### Finding the pressure that gives AlNiCu2 (F-43m) a desired density

This section seeks the pressure at which AlNiCu2 (F-43m) attains a density of 7.63 g/cm³, to within 0.01 g/cm³, using PBEsol as implemented in the unnamed code. Calculations are available only at 0, 1.5, 3 and 6 GPa, so the answer can be given only in terms of these settings.

The search begins at 1.5 GPa, where the calculation yields 7.69 g/cm³.

The present value is too high. Given that pressure raises the density, the appropriate step is towards 0 GPa, and the run at that setting returned 7.63 g/cm³. This lies within the tolerance of the target, and the search therefore ends here.